**A target mean nearest-neighbour distance among crystals that contain titanium**

Let's find which of 8 crystals that contain titanium reaches a mean nearest-neighbour distance of 2.50 Å, within 0.03 Å. The mean nearest-neighbour distance of each candidate comes from PBEsol in VASP, one at a time.

Here's the mean atomic mass of each candidate, known before we start.

| candidate | structure | mean atomic mass (u) |
|---|---|---|
| SrTiO3 | I4/mcm | 36.70 |
| ZrTi2C | Cmmm | 49.74 |
| SrTiFe2O6 | R32 | 34.32 |
| HfTi3O8 | P2/m | 37.51 |
| TiV2RuO6 | R3 | 34.68 |
| TiTaNb2Cu4 | P4mm | 83.60 |
| TiRh | WC type | 75.39 |
| LiTi2S4 | spinel | 32.99 |

We can lean on what is known for crystals that contain titanium. There, those with a higher mean atomic mass have mostly shown a larger mean nearest-neighbour distance, and this guides the choice. We start with TiV2RuO6, and its mean nearest-neighbour distance comes out at 1.95 Å. We're under the target, so the next candidate should have a higher mean atomic mass. TiRh has 75.39 u, and it comes out at 2.64 Å. The result is above the target, so we pick a crystal with a lower mean atomic mass, namely ZrTi2C at 49.74 u, and get 2.14 Å. Think of it as an interval on the number line, from 49.74 u to 75.39 u. That's where the mean atomic mass ought to be, given the results and the rule behind the search. Every untried candidate lies outside it. The nearest point we actually reached is TiRh, at 2.64 Å, so the search ends there.